# Finding the biaxial strain in the (110) plane that gives Be2C (antifluorite) the wanted minimum optical phonon frequency

Using PBEsol in VASP, we look for the biaxial strain in the (110) plane at which Be2C (antifluorite) reaches a minimum optical phonon frequency of 587.44 cm⁻¹, allowing 5.00 cm⁻¹ either way. The available settings are 0, +0.8, +1.6 and +2.4 %, and no others can be run.

The first run, at 0 %, gives 652.88 cm⁻¹.

The first run already used the setting at one end of the range, and the result came out too high. That leaves only the settings on one side, so the next run uses +0.8 %, which gives 621.09 cm⁻¹.

The last two runs, joined by a straight line, point to about +1.65 %. So we take +1.6 %, the closest available setting, which gives 589.24 cm⁻¹.

That lands within the tolerance, so we are done after three runs.